Log: screening crystals of space group R3 by band gap

Target: a band gap of 0.810 eV, within 0.100 eV, among 14 crystals of space group R3. Calculations are vdW-DF-C09 in SIESTA 5.4.2, one candidate per run. The volume per atom for every candidate is known from previous runs. Here they are:

| candidate | volume per atom (Å³) |
|---|---|
| V2CuHO6 | 9.13 |
| V2AgHO6 | 10.53 |
| Zn2HgO3 | 13.47 |
| LaYScAlO6 | 11.67 |
| NaV2HO6 | 10.65 |
| ScAlIn2O6 | 11.49 |
| Ni4Si3Ge | 11.75 |
| Hf3Ge3N8 | 13.32 |
| Ga2InAs3 | 25.16 |
| Ru4Si3Ge | 13.43 |
| Na2TaNbO6 | 11.90 |
| LiPb2BiO6 | 14.20 |
| Ge3Sn3N8 | 13.06 |
| Li2TaSbO6 | 10.60 |

From what I have seen before for crystals of space group R3, the band gap tends to fall as the volume per atom rises. I pick candidates on that basis. For LiPb2BiO6, the first candidate, the result is 0.688 eV. Below target. Next candidate: Zn2HgO3, volume per atom 13.47 Å³, which is smaller. It gives 0.000 eV. Against the rule of thumb, Zn2HgO3 took the result further from the target, which shows the volume per atom is not all that matters. To bring the value up I chose ScAlIn2O6, whose volume per atom of 11.49 Å³ is smaller. Its result is 2.482 eV. Linear estimate: volume per atom about 12.82 Å³. Nearest remaining: Ge3Sn3N8, 13.06 Å³. Result: 0.805 eV. Close enough to 0.810 eV. This is the one.